# WMoC2 (P-6m2): choosing the thickness of a film with (11-20) faces to reach a target mean nearest-neighbour distance

The target is a mean nearest-neighbour distance of 2.1306 Å for WMoC2 (P-6m2), with a tolerance of 0.0030 Å. We vary the thickness of a film with (11-20) faces and calculate each setting with r2SCAN in VASP. We can run the calculation at 4.3, 5.8, 7.2 and 8.7 Å, and at no other setting.

We start at 4.3 Å and obtain 2.0773 Å. Because the first run already sat at the end of the range and came out too low, every remaining setting lies on one side of it. We therefore continued with 5.8 Å and obtained 2.0907 Å. The last step went the right way but not far enough, so we go on to 8.7 Å. It gives 2.1288 Å. The result lies within the tolerance, which completes the search after three runs.